The task is to determine the biaxial strain in the (001) plane that brings the density of Sc3In2N5 (I4/mmm) to 5.866 g/cm³ ± 0.010 g/cm³, by calculations with MACE-MPA-0+D3(BJ) in MACE 0.3.16. Results can be obtained at 0, +1, +2 and +3 %, but not at intermediate settings.

Starting at +2 %, the calculation returns 5.950 g/cm³.

So far the result is too high. It is known that stretching a crystal usually lowers its density. The search therefore moves to +3 %, which gives 5.868 g/cm³.

This meets the tolerance. The search is complete.